Finding, among crystals that contain silicon, a crystal that meets a required static permittivity

Among 15 crystals that contain silicon, we look for one whose static permittivity comes to 4.0 within 0.5, calculating the static permittivity with PBE in the unnamed plane-wave code for one candidate after another.

The table below gives the band gap of every candidate, taken from earlier calculations.

| candidate | band gap (eV) |
|---|---|
| SiO2 (P4_12_12) | 5.5 |
| Si2GeN4 (I-42d) | 3.1 |
| ZrSi2N4 (I-42d) | 2.8 |
| SiGe2Sn3C6 (Cm) | 1.2 |
| Li2CdSiTe4 (I-4) | 1.7 |
| Si5GeN8 (I-4) | 3.5 |
| LuNbSiGeO8 (I-4m2) | 2.9 |
| HfSiO4 (F-43m) | 4.8 |
| Si3Ge3N8 (Pm) | 3.0 |
| Mg2SiSnN4 (I-4) | 2.0 |
| SiGe5N8 (I-4) | 1.9 |
| ZnHgSiS4 (I-4) | 1.7 |
| SiC (wurtzite) | 2.3 |
| Si3N4 (P31c) | 4.7 |
| SnSiO4 (I-4) | 3.2 |

Earlier results for crystals that contain silicon show that those with a larger band gap mostly have a lower static permittivity. This guides the choice among the candidates.

We begin with Si2GeN4, for which the calculation gives 10.2. As the last result is too high, we move to HfSiO4, whose band gap is larger at 4.8 eV, and obtain 3.9. This is the crystal that was sought, and the search ends here.